### Finding the pressure that gives ZrWO5 (I4mm) a set volume per atom

Task: find the pressure at which the volume per atom of ZrWO5 (I4mm) reaches 18.01 Å³ within 0.30 Å³, using PBEsol calculations in VASP 6.6.1. Runs are possible only at 0, 5, 10, 15 and 20 GPa.

The run at 5 GPa comes out at 18.79 Å³.

Value too high. Since pressure lowers the volume per atom, next: 15 GPa, giving 14.49 Å³.

Between 5 GPa and 15 GPa the target is crossed. At 10 GPa: 17.51 Å³.

Between neighbouring settings 5 GPa and 10 GPa the result passes 18.01 Å³ without coming within the tolerance. Best: 10 GPa, 17.51 Å³. Interpolated estimate: about 8.0 GPa.

Each run described so far appears below, first to last.

```
pressure (GPa)	volume per atom (Å³)
5	18.79
15	14.49
10	17.51
```